## The search for a specified maximum zone-centre phonon frequency without LO shift among elemental crystals

Which of 8 elemental crystals has a maximum zone-centre phonon frequency without LO shift of 454.9 cm⁻¹, to within 10.0 cm⁻¹? To answer this, the maximum zone-centre phonon frequency without LO shift is calculated for one candidate at a time, with PBE+D3(BJ) in Quantum ESPRESSO 7.5. For each candidate, the mean nearest-neighbour distance is already known from previous calculations. These values are collected below.

| candidate | mean nearest-neighbour distance (Å) |
|---|---|
| P (Cmce) | 2.228 |
| Se (P3_121) | 2.442 |
| S (P3_221) | 2.084 |
| Te (P3_221) | 2.935 |
| Ge (P6_3/mmc) | 2.462 |
| Sn (P6_3/mmc) | 2.839 |
| C (diamond) | 1.540 |
| Se (P3_221) | 2.442 |

The choice is guided by earlier results for elemental crystals, in which those with a larger mean nearest-neighbour distance mostly have a lower maximum zone-centre phonon frequency without LO shift. For the first candidate, C, the maximum zone-centre phonon frequency without LO shift comes out at 1305.8 cm⁻¹. The result is above the target. We therefore move to a larger mean nearest-neighbour distance and take Ge (2.462 Å), which gives 285.4 cm⁻¹. The last two results, taken on a straight line, point to a mean nearest-neighbour distance of about 2.309 Å. We therefore take P, whose mean nearest-neighbour distance of 2.228 Å is nearest, and obtain 461.1 cm⁻¹. This meets the target: P gives 461.1 cm⁻¹, found after three runs.